My goal was to find, among 8 crystals that contain sulfur, one whose density comes to 7.563 g/cm³ within 0.070 g/cm³. I ran PBE calculations in VASP 6.6.1 for one candidate at a time.

These are the candidates, each with its known mean atomic mass:

| candidate | structure | mean atomic mass (u) |
|---|---|---|
| Ga4TeSe2S | Cm | 74.56 |
| TiNbS4 | P-4m2 | 44.84 |
| Si2Se3S | C2 | 54.19 |
| CaS | zinc blende | 36.07 |
| NaVS2 | P-3m1 | 34.51 |
| HfReTe2S2 | Imm2 | 114.00 |
| ScS | rock salt | 38.51 |
| CaTi2SnS6 | P4/mmm | 44.69 |

For crystals that contain sulfur, previous results suggest that a higher mean atomic mass tends to mean a higher density, and I picked candidates accordingly. I started with Ga4TeSe2S, whose density came out at 4.872 g/cm³. That was too low. I tried HfReTe2S2 next, with a mean atomic mass of 114.00 u, which is higher, and found 7.554 g/cm³. That makes this the crystal I was after, matching 7.563 g/cm³ closely enough.